# The density of states near the Fermi level of films that contain iron and the search for a target value

Among 14 films that contain iron, the one with a density of states near the Fermi level of 0.892 states/eV per atom, within 0.030 states/eV per atom, is sought. The density of states near the Fermi level is calculated for one candidate at a time, with PBE in GPAW 26.7.0. Earlier work provides mean nearest-neighbour distance for each candidate, as listed in the following table.

```
candidate         crystal structure                     film  mean nearest-neighbour distance (Å)
FeGe(001)                     P2_13                    9.3 Å                                 2.40
Fe3Si(110)                    Fm-3m                    4.0 Å                                 2.41
Fe4Ni3Ru2(10-10)                  –  10 Å, Ru at the surface                                 2.44
MnGaFePt(110)                 F-43m                    4.2 Å                                 2.59
Fe2Au3(001)                       –  10 Å, Fe at the surface                                 2.74
FeBC(10-10)                  P6_3mc                    7.1 Å                                 1.74
Fe2Si(10-10)                  P-3m1                   13.6 Å                                 2.37
Fe2NiCu(110)                 P4/mmm                    3.6 Å                                 2.42
FeCoNi2B2(110)                 Fmm2                    7.3 Å                                 2.03
Fe3Ni2(0001)                   R-3m                   12.3 Å                                 2.39
FeMo2As3(001)                     –  10 Å, Fe at the surface                                 2.45
Fe2Au(111)                        –   7 Å, Fe at the surface                                 2.76
Fe3Pt(111)               Cu3Au type                    4.3 Å                                 2.61
CrFeBP(100)                  Pmn2_1                    6.8 Å                                 2.12
```

Among films that contain iron, a larger mean nearest-neighbour distance has mostly been found together with a higher density of states near the Fermi level. The choice of candidates is guided by this. First, Fe3Si(110) is calculated. The result is 1.082 states/eV per atom. The result is too high. A smaller mean nearest-neighbour distance is therefore sought. CrFeBP(100) is chosen (2.12 Å), and it gives 0.687 states/eV per atom. A linear estimate points to a mean nearest-neighbour distance of about 2.27 Å. Among the remaining crystals, Fe2Si(10-10) is closest (2.37 Å). For it, 0.664 states/eV per atom is found. The result for Fe2Si(10-10) moved away from the target. This goes against the rule of thumb. So the mean nearest-neighbour distance is not all that counts. The search is continued. Since the value is too low, a candidate with a larger mean nearest-neighbour distance is chosen. FeGe(001) (2.40 Å) gives 0.873 states/eV per atom. This crystal is accordingly the one looked for, and no further crystals are examined.